The aim was to find the pressure at which the density of Al4CoNi3 (P4/mmm) reached 6.067 g/cm³ within 0.010 g/cm³. This was determined from SevenNet-0 calculations in SevenNet 0.13.0. The grid of settings comprised 0, 1.5, 3 and 6 GPa only.

A first calculation was made at 0 GPa and gave 5.970 g/cm³.

The run so far had given a value that was too low. The next setting, 3 GPa, was taken on the side indicated because pressure raises the density. It yielded 6.070 g/cm³.

With this result inside the tolerance, the search ended.